Progress on adjusting pressure to bring the mean nearest-neighbour distance of Y2ScAlO6 (P-6m2) to a target value

We want to find the pressure at which the mean nearest-neighbour distance of Y2ScAlO6 (P-6m2) comes to 1.9764 Å, to within 0.0020 Å, using PBEsol calculations in Quantum ESPRESSO. The calculations can be done at 0, 3, 6 and 9 GPa and at no other settings.

The search begins at 0 GPa, with a result of 2.0080 Å. Our current value was too high. Physics helps here: pressure usually brings the atoms closer together. That fixes the side of the next setting, 6 GPa, and the run there gave 1.9872 Å.

The last two runs define a straight line that crosses the target at about 9.1 GPa. At 9 GPa, the closest setting we can use, the result is 1.9777 Å. This result is inside the tolerance, so the search is complete.